Among 13 crystals that contain magnesium, which one has a minimum direct gap of 1.68 eV, within 0.20 eV? We calculate the minimum direct gap one candidate at a time with PBE+D3(BJ) in CP2K 2026.2. To guide the choice, this is the mean atomic mass of every candidate, already known:

| candidate | structure | mean atomic mass (u) |
|---|---|---|
| MgZn2O3 | P6_3mc | 33.84 |
| Mg4GeBr4 | P-43m | 54.39 |
| NaMgF3 | cubic perovskite | 20.86 |
| MgZn3Te4 | Amm2 | 91.36 |
| Mg2ZnCl6 | C2/m | 36.30 |
| LiMgAs | Pnma | 35.39 |
| MgInSe2I | P2/m | 84.79 |
| Mg2SnSe3 | Immm | 67.37 |
| MgZnO2 | Pmma | 30.42 |
| MgSiO3 | R-3 | 20.08 |
| MgZnSn2O4 | P4/nmm | 48.89 |
| Mg2SeS | R3m | 39.91 |
| MgSiN2 | Pna2_1 | 20.10 |

What guides the choice is a trend in earlier results for crystals that contain magnesium: where the mean atomic mass is higher, the minimum direct gap is mostly smaller.

Beginning with MgSiO3, we get a minimum direct gap of 5.89 eV. The result is too high, so a crystal with a higher mean atomic mass comes next: MgInSe2I, with a mean atomic mass of 84.79 u. It gives 0.77 eV. A straight line through the last two results puts the target at a mean atomic mass of about 73.29 u. Among the candidates left, Mg2SnSe3 comes nearest with 67.37 u, and it gives 1.07 eV. Drawing a straight line through the last two points, the target should sit near a mean atomic mass of 31.95 u. The closest remaining candidate is MgZnO2, at 30.42 u, which gives 2.22 eV. Following a straight line through the last two results lands at a mean atomic mass near 47.77 u. MgZnSn2O4, at 48.89 u, is the nearest remaining match, and it gives 1.56 eV. That settles it: this crystal is the one we were looking for.